**Screening crystals of space group P-3m1 for a chosen value of basal-plane phonon-limited electron mobility at 300 K**

Among 11 crystals of space group P-3m1, I searched for one with a basal-plane phonon-limited electron mobility at 300 K of 97.7 cm²/(V s), to within 20.0 cm²/(V s), calculating candidates one by one with r2SCAN in VASP. The mobility also draws on other calculations: HSE06 bands from VASP, and GGA electron–phonon couplings from Quantum ESPRESSO.

For reference, here is the band gap of every candidate from earlier calculations.

\begin{tabular}{lr}
\hline
candidate & band gap (eV) \\
\hline
SrZn2N2 & 0.94 \\
SrMg2P2 & 1.80 \\
SrMg2As2 & 1.72 \\
MgZn2O3 & 2.58 \\
SrCa2Se3 & 2.54 \\
SrZn2As2 & 0.71 \\
Sr2CaSe3 & 2.59 \\
SrZn2P2 & 1.09 \\
SrAg2S2 & 1.24 \\
Ti2CN4 & 1.13 \\
Sr2CaS3 & 2.85 \\
\hline
\end{tabular}

For crystals of space group P-3m1, earlier results suggest that the basal-plane phonon-limited electron mobility at 300 K is mostly lower when the band gap is larger. I pick the next candidate with this in mind. Starting with SrZn2N2, I obtain a basal-plane phonon-limited electron mobility at 300 K of 877.3 cm²/(V s). To bring the value down I go to a larger band gap: Sr2CaS3 at 2.85 eV gives 57.8 cm²/(V s). The last two results define a straight line that reaches the target at a band gap of about 2.76 eV. Of the candidates not yet calculated, Sr2CaSe3 (2.59 eV) is closest, and its result is 54.8 cm²/(V s). Against the rule of thumb, Sr2CaSe3 takes the value further from the target. So the band gap is not the only factor, and the search continues. To bring the value up I go to a smaller band gap: SrCa2Se3 at 2.54 eV gives 60.2 cm²/(V s). The value falls short, so the next candidate is SrMg2As2, with the smaller band gap of 1.72 eV. I get 107.9 cm²/(V s). This crystal meets the target within the tolerance, and I stopped after five runs.